### Determination of the pressure that gives NiIrRu2 (P2/m) a prescribed lattice parameter c

For NiIrRu2 (P2/m), the pressure is sought at which the lattice parameter c equals 4.494 Å, within 0.008 Å. Calculations with PBEsol, carried out in Quantum ESPRESSO, provide the answer. It should be understood that results can be obtained solely at 0, 5, 10 and 20 GPa.

At 0 GPa, the starting point, the result is 4.561 Å. The next run uses 5 GPa and gives 4.538 Å. This setting was chosen because the value so far was too high, and pressure usually shortens the lattice parameters. Drawing a straight line through the two most recent results, one expects the target at roughly 14.6 GPa. At 10 GPa, the nearest setting to this, the value is 4.516 Å. The direction was right, the distance too small. A run at 20 GPa, beyond the last setting, gives 4.478 Å. No available setting meets the tolerance. The results for 10 GPa and 20 GPa, which are neighbours, enclose the target of 4.494 Å, and linear interpolation between them places it at about 15.8 GPa. The nearest result is that of 20 GPa, namely 4.478 Å.